At what biaxial strain in the (10-10) plane does the minimum direct gap of LiAsF6 (R-3) come to 4.997 eV, within 0.005 eV? To find out, we ran PBE calculations in ABINIT at several settings. Only the settings 0, +1, +2 and +3 % are available for runs, so the search is limited to these.

At 0 %, the first calculation yields 5.037 eV.

The first run used the setting at the very end of the range, and its result came out too high. That leaves only the settings on one side of it, so the next run used +1 %, which gave 4.998 eV.

The result is within the tolerance, which completes the search after two runs.